Finding the biaxial strain in the (001) plane that brings ZrSnPb2O6 (Pmm2) to a chosen density

At which biaxial strain in the (001) plane does the density of ZrSnPb2O6 (Pmm2) reach 8.368 g/cm³, within 0.010 g/cm³? Calculations with WC in SIESTA 5.4.2 answer this. Only the settings -1, 0, +1 and +2 % are available for calculation.

At +2 %, the calculation returns 8.176 g/cm³.

So far the result is too low, and physics points the way: stretching a crystal usually lowers its density. The search therefore tries 0 % and obtains 8.370 g/cm³.

That meets the target of 8.368 g/cm³ within the tolerance, so no further runs are needed.

An interpolation between the runs places exactly 8.368 g/cm³ near +0.02 %.